This search looks for the strain along [010] under uniaxial stress at which the density of TaNb2VO10 (Pm) comes to 5.082 g/cm³, within 0.004 g/cm³, using PET-MAD-S 1.6 in UPET 0.3.1. We can run calculations only at -2, -1, 0, +1 and +2 %.

The search begins at +2 %, with a result of 5.042 g/cm³. Because stretching a crystal usually lowers its density, a result that is too low points to +1 % as the next setting. That run gives 5.064 g/cm³. A straight line through the last two runs reaches the target at about +0.2 %. The nearest available setting is 0 %, which gives 5.084 g/cm³. That is within the tolerance, which ends the search after three runs.